Calculations with r2SCAN+D3(BJ) in GPAW 26.7.0 are used to track down the pressure at which the band gap of SnSeS (P3m1) comes to 0.867 eV, allowing a margin of 0.009 eV. All values refer to crystal structures that were relaxed beforehand with PBE+D3(BJ). Runs are available at 0, 0.5, 1 and 1.5 GPa and at no other settings.

A first calculation at 0 GPa yields 1.045 eV. The search began at the edge of the range, where the result turned out too high. That narrowed the options to settings on one side only, and the following run, with 0.5 GPa, gives 0.975 eV.

Fitting a straight line to the last two points puts the target near 1.27 GPa. At 1.5 GPa, the nearest setting available, the result is 0.865 eV. This result is close enough to the target of 0.867 eV, and the search stops.